Locating a crystal of required maximum zone-centre phonon frequency without LO shift among crystals of space group Fm-3m

Problem: from 9 crystals of space group Fm-3m, find a crystal with a maximum zone-centre phonon frequency without LO shift of 247 cm⁻¹ (tolerance 9 cm⁻¹). The maximum zone-centre phonon frequency without LO shift is computed with PBEsol in GPAW for one candidate at a time. The table below gives the volume per atom of every candidate, taken from earlier calculations.

```
candidate  volume per atom (Å³)
Cs2NaNiF6                  15.9
Cs2ZrCl6                   30.6
Na3Sb                      25.8
K2TeCl6                    28.0
Li3Au                      15.3
Cs2TeCl6                   31.3
Li3Cd                      17.8
Rb2TeCl6                   29.2
HfTiPb2O6                  13.0
```

For crystals of space group Fm-3m, earlier results suggest that a larger volume per atom usually comes with a lower maximum zone-centre phonon frequency without LO shift, so the choice follows that trend. The calculation for Cs2NaNiF6, the first candidate, gives a maximum zone-centre phonon frequency without LO shift of 470 cm⁻¹. The last value is too high. Choosing a larger volume per atom leads to Na3Sb, with a volume per atom of 25.8 Å³, which gives 166 cm⁻¹. This is too low, so a crystal with a smaller volume per atom is taken next: Li3Cd, with 17.8 Å³. It gives 354 cm⁻¹. After three runs, the search stops. The guiding rule, applied to the results so far, calls for a volume per atom between 17.8 Å³ and 25.8 Å³, and no candidate that remains untried has a volume per atom in that interval. The nearest value was found for Na3Sb: 166 cm⁻¹.